Biaxial strain in the (010) plane as a means of setting the effective electron mass of Nb2O5 (Pmmn)

At what biaxial strain in the (010) plane does the effective electron mass of Nb2O5 (Pmmn) reach 0.76 mₑ, within 0.01 mₑ? We answer this with r2SCAN+rVV10 calculations in VASP. Relaxation of the crystal structures had been carried out earlier, with r2SCAN. Runs are limited to 0, +0.75, +1.5 and +2.25 %, and no intermediate settings are available.

At 0 %, the starting point, the result is 0.66 mₑ.

At the extreme setting used first, the value was too low. Settings on one side are therefore the only ones left, and +1.5 % was tried next. It gave 0.77 mₑ.

This agrees with the target of 0.76 mₑ within the tolerance, and the search ends after two runs.